This example searches among 14 crystals that contain sulfur. The goal is a volume per atom of 21.341 Å³, within 0.500 Å³. Each run calculates one candidate with revPBE in SIESTA.

Each candidate comes with a known mean atomic mass, shown in the table.

| candidate | structure | mean atomic mass (u) |
|---|---|---|
| Cd5Te2Se2S | R3m | 100.73 |
| NaLiS2 | P3m1 | 23.51 |
| Cd4Pb2TeS5 | P3m1 | 96.00 |
| PbS | P6_3mc | 119.63 |
| TiPbS3 | cubic perovskite | 70.25 |
| ZnPbS2 | P3m1 | 84.17 |
| ZnS | rock salt | 48.72 |
| KInTeS | Pmm2 | 78.39 |
| GaInS3 | R3c | 56.14 |
| Cu6TeS5 | P3m1 | 55.76 |
| Cd2SeS | P4/mmm | 83.96 |
| Si3SnS8 | C2 | 38.29 |
| Ta3NbS10 | Pmm2 | 68.31 |
| Cd3SiS | P3m1 | 79.47 |

Earlier results for crystals that contain sulfur show that those with a higher mean atomic mass mostly have a larger volume per atom. We use this to choose the next candidate.

The first candidate is PbS. Its volume per atom comes out as 29.344 Å³. The value exceeds the target. Next is ZnPbS2, with a lower mean atomic mass, namely 84.17 u. The calculation gives 28.528 Å³. Too high. We move to a lower mean atomic mass and choose Cu6TeS5 (55.76 u). This gives 19.677 Å³. Draw a straight line through the last two points. It meets the target near a mean atomic mass of 61.10 u. The closest remaining candidate is GaInS3 (56.14 u). The result is 21.591 Å³. This is the crystal sought. We found it after four runs.